For CaGa2As2 (R-3m), the aim is to locate the strain along [11-20] under uniaxial stress at which the density equals 4.56 g/cm³ within 0.01 g/cm³. The runs below were done with PBE in VASP. Calculations for this entry are available only at -2, -1, 0, +1 and +2 %.

The search begins at -2 %, where the result is 4.66 g/cm³.

So far the result is too high. It is known that stretching a crystal usually lowers its density, so 0 % is the natural next step, and it gives 4.61 g/cm³.

A linear estimate from the last two results puts the target near +2.0 %, so the next run is at +2 %, the closest setting available, and gives 4.56 g/cm³.

This meets the target of 4.56 g/cm³ within the tolerance, and the search is complete.